The biaxial strain in the (001) plane is sought at which VIn2PO8 (Amm2) has a volume per atom of 13.083 Å³ (tolerance 0.030 Å³). Runs are done with PET-OMAD-S in UPET. Runs can only be made at the following settings: 0, +1.2, +2.4 and +3.6 %.

The initial calculation is made at 0 % and returns 12.891 Å³. The result so far is too low, and stretching a crystal usually gives it more volume. On that basis the search continues with +2.4 %, which returns 13.224 Å³.

Fitting a straight line to the last two results puts the target near +1.4 %. A run at +1.2 %, the nearest available setting, yields 13.069 Å³. That meets the target of 13.083 Å³ within the set tolerance, so no further runs are needed.